The aim is to identify which of 10 crystals of three elements has a minimum direct gap of 2.16 eV, within 0.20 eV. The minimum direct gap is calculated for one candidate at a time with PBE+U in VASP. Prior to these calculations, the structures had been relaxed using r2SCAN.

The mean atomic mass of each candidate is already known and is listed below.

| candidate | mean atomic mass (u) |
|---|---|
| Cu3AsSe3 (R3c) | 71.8 |
| W3MoO12 (Amm2) | 52.5 |
| MgZnO2 (I4_1/amd) | 30.4 |
| MgSiO3 (R3c) | 20.1 |
| Au3AsSe3 (R3c) | 129.0 |
| CaGa2Se4 (I-4) | 70.8 |
| Ga2HgSe4 (I-4) | 93.7 |
| MgZrO3 (R3c) | 32.7 |
| MgCo2O4 (Pmmn) | 29.5 |
| ZnGa2Se4 (I-4) | 74.4 |

In earlier results for crystals of three elements, the mean atomic mass and the minimum direct gap mostly move in opposite directions: a higher mean atomic mass goes with a smaller minimum direct gap. This trend is used in selecting the next candidate.

1. A first calculation for Au3AsSe3 gave a minimum direct gap of 1.28 eV.
2. To bring the value up, the next pick had a lower mean atomic mass. It was Ga2HgSe4, whose mean atomic mass was 93.7 u, and the result was 1.00 eV.
3. This step, with Ga2HgSe4, went the wrong way despite the rule of thumb, and the mean atomic mass alone clearly does not settle the matter. The search is continued. Being below the target, the result points to a lower mean atomic mass. For CaGa2Se4 (mean atomic mass 70.8 u), the calculation gave 2.31 eV.

This crystal reproduces 2.16 eV within the tolerance and is therefore the one that was looked for.